### A target minimum direct gap among crystals that contain phosphorus

The question: which of 9 crystals that contain phosphorus has a minimum direct gap of 0.849 eV, within 0.050 eV? We calculate the minimum direct gap with PBE in SIESTA, one candidate at a time. For the structures, we relied on a prior relaxation with PBEsol. Each candidate's mean atomic mass is known in advance, and the table lists it.

\begin{tabular}{lrr}
\hline
candidate & structure & mean atomic mass (u) \\
\hline
AlGaIn2As3P & Cm & 73 \\
Si3P4 & P31c & 30 \\
Al8AsP7 & Cm & 32 \\
Y2AlGaP4 & Cm & 50 \\
B2PN & R3m & 17 \\
B3P2N & Cmc2\_1 & 18 \\
AlGa2P3 & Imm2 & 43 \\
SrIn2P2 & P6\_3/mmc & 76 \\
LiMgPO4 & Pnma & 18 \\
\hline
\end{tabular}

Earlier results for crystals that contain phosphorus show that those with a higher mean atomic mass mostly have a smaller minimum direct gap. We use this to guide the choice.

1. Starting with SrIn2P2, we get 0.406 eV.
2. Below the target, so we choose AlGaIn2As3P, whose mean atomic mass of 73 u is lower, and obtain 0.669 eV.
3. That is too low, so next we take a crystal with a lower mean atomic mass: Y2AlGaP4, whose mean atomic mass is 50 u. It gives 1.133 eV.

Let's close this search. Our rule and the runs so far tell us the right crystal should sit between 50 u and 73 u in mean atomic mass. There is no remaining candidate in that interval. Of everything we computed, AlGaIn2As3P came closest, with 0.669 eV.